**Locating a crystal with a set elastic constant C44 among crystals that contain bismuth**

The elastic constant C44 of 14 crystals that contain bismuth is calculated one candidate at a time, with MACE-MPA-0 in MACE 0.3.16, until one reaches 69.4 GPa within 3.0 GPa.

The table gives the mean nearest-neighbour distance of every candidate from earlier calculations.

```
candidate,structure,mean nearest-neighbour distance (Å)
K2NbBiO6,Fm-3m,2.21
Sr2MgBiO6,Fm-3m,2.23
Zn4Bi3Sb,P-6m2,2.79
Li2BiSbS4,P4/mmm,2.67
GaBiSbAs,R3m,2.90
AlInBi2,P-4m2,2.83
ScAl2BiO6,P4/mmm,2.00
GaInBi2O6,P-6m2,2.11
LiAgBi2O6,R32,2.11
Ba2ScBiO6,P4/mmm,2.28
Sr2SnBiP2,P4mm,2.70
NiBi4,P4/nbm,2.88
AlGaBiSb,R3m,2.71
AlInBiAs,P3m1,2.67
```

Earlier results for crystals that contain bismuth show that a larger mean nearest-neighbour distance mostly goes with a lower elastic constant C44. This guides the choice of candidates.

First candidate: Li2BiSbS4. Its elastic constant C44 comes out as 25.5 GPa.

The value falls short of the target, so the next candidate has a smaller mean nearest-neighbour distance. Sr2MgBiO6, at 2.23 Å, gives 46.1 GPa.

The result lies below the target, so ScAl2BiO6 is tried next, as its mean nearest-neighbour distance is smaller (2.00 Å). It gives 108.4 GPa.

This is too high, so the next candidate has a larger mean nearest-neighbour distance: K2NbBiO6, with 2.21 Å. It gives 69.3 GPa.

That is close enough to the target, and this crystal is the one looked for.